TiTa (Cmmm): finding the biaxial strain in the (010) plane for a given density

Find the biaxial strain in the (010) plane that brings the density of TiTa (Cmmm) to 10.786 g/cm³ within 0.009 g/cm³. Calculations use PBE in CP2K. We may carry out runs at -1, -0.5, 0, +0.5 and +1 % and at no intermediate or additional settings.

At +1 % the result is 10.652 g/cm³. The value so far is too low. Since stretching a crystal usually lowers its density, the next setting to try is 0 %, which gives 10.744 g/cm³. A straight line through the last two runs reaches the target at about -0.46 %. The nearest available setting is -0.5 %, which gives 10.791 g/cm³. This is within the tolerance of the target, so the search ends here.